### Matching a target density in Cu (fcc) by varying the pressure

This search looks for the pressure that brings the density of Cu (fcc) to 8.740 g/cm³, with a tolerance of 0.020 g/cm³, using PBE calculations run in GPAW. Only the settings 0, 1.5, 3, 4.5 and 6 GPa were available for the runs.

We begin at 3 GPa, which yields 8.918 g/cm³.

With the value too high, the choice of the next setting follows from the fact that pressure raises the density. Accordingly, 0 GPa is tried next, and it yields 8.736 g/cm³.

This lies within the tolerance, which completes the search.